At which strain along [001] under uniaxial stress does the uniaxial stress of As2Se3 (C2/m) reach -0.96 GPa, within 0.10 GPa? We answer this with PBE+D3(BJ) calculations in VASP 6.6.1. The choice of settings is limited to -2, -1, +1 and +2 %.

The search begins at -1 %, with a result of -0.49 GPa. The value so far is too high. Since more stretching needs more tensile stress, the next run uses -2 %. It gives -0.98 GPa. With -0.98 GPa at -2 %, the target of -0.96 GPa is met after two runs.